Calculations with LDA in the unnamed code are used to find the pressure that brings the band gap of SiGe (zinc blende) to 0.381 eV within 0.007 eV. Only the following settings can be evaluated: 0, 2, 4 and 6 GPa.

At 0 GPa, the initial run gives 0.436 eV.

The opening run was placed at the end of the range and returned a value above the target. This leaves candidate settings on one side only. The run at 2 GPa follows and yields 0.403 eV.

From a straight line through the previous two points, the target should be reached at roughly 3.3 GPa. The next run, at 4 GPa, gives 0.367 eV.

The neighbouring settings 2 GPa and 4 GPa give results on either side of 0.381 eV, and both miss the tolerance. The best available setting is therefore 4 GPa, with 0.367 eV. On a straight line between the two results, the target corresponds to about 3.2 GPa.